For YNiSb (half-Heusler) I look for the pressure that brings the minimum optical phonon frequency to 176.44 cm⁻¹ within 0.50 cm⁻¹. The runs are PBEsol calculations done in VASP 6.6.1. For this question I am restricted to runs at 0, 1, 2 and 3 GPa.

I start at 0 GPa and obtain 172.95 cm⁻¹. The first run used a setting at one end of the available range, and its result was too low. Only the settings on one side of it are left, so I run 2 GPa next. It gives 179.68 cm⁻¹. A linear estimate from the last two runs puts the target near 1.0 GPa. I run at 1 GPa, the closest available setting, and get 176.38 cm⁻¹. With this value inside the tolerance, the search is complete after three runs.